The search concerns which of 8 crystals that contain scandium has a minimum direct gap of 0.67 eV to within 0.10 eV. Candidates are evaluated one by one using rSCAN in VASP. Structural relaxation was performed separately, using PBE, before the properties were computed.

For every candidate, the mean atomic mass is already available and is listed below.

```
candidate         mean atomic mass (u)
ScTaO4 (P-4m2)                   48.32
YSc6InN8 (C2/m)                  36.59
ScAlO3 (P3m1)                    23.99
YSc2Al2InN6 (C2)                 35.97
ScAlAs2 (R3m)                    55.45
ScAlP2 (R3m)                     33.47
ScAlBi2 (R3m)                   122.47
ScAlSb2 (R3m)                    78.86
```

The choice of candidates is guided by earlier results for crystals that contain scandium, in which those with a higher mean atomic mass mostly show a smaller minimum direct gap.

ScAlP2 is calculated first and gives 2.16 eV.

Since this result is too high, a crystal with a higher mean atomic mass is selected next: ScAlSb2, with 78.86 u, which gives 1.50 eV.

As the result is too high, ScAlBi2 is calculated next, its mean atomic mass of 122.47 u being higher. It yields 0.74 eV.

This result is within the tolerance, so this crystal was identified as the one sought.